Calculations with PBEsol, run in VASP 6.6.1, are used here to find the biaxial strain in the (001) plane that brings the density of IrMoO5 (Amm2) to 6.84 g/cm³ within 0.01 g/cm³. The search is confined to -0.8, 0, +0.8 and +1.6 %, as these are the only settings at which runs can be made.

The first run, at +1.6 %, gives 6.59 g/cm³. It is well established that stretching a crystal usually lowers its density. Given that the current value is too low, +0.8 % is the natural next choice, and it yields 6.67 g/cm³. A straight line through the last two runs reaches the target at about −0.90 %. The nearest available setting is −0.8 %, which gives 6.84 g/cm³. That is within the tolerance, so the search ends after three runs.